**The biaxial strain in the (0001) plane at which Se (P3_121) reaches a target mean nearest-neighbour distance**

Which biaxial strain in the (0001) plane gives Se (P3_121) a mean nearest-neighbour distance of 2.516 Å, within 0.001 Å? We address this with revPBE+D3(BJ) calculations in SIESTA 5.4.2. Calculations are available only at -2.25, -1.5, -0.75 and 0 %.

The first run, at -0.75 %, gives 2.514 Å. The first value is too low. To learn which way to move, we run at 0 %. This gives 2.509 Å. The change moved away from the target. The next run is on the opposite side, at -1.5 %. This yields 2.516 Å. This agrees with the target within the tolerance, and the search ends.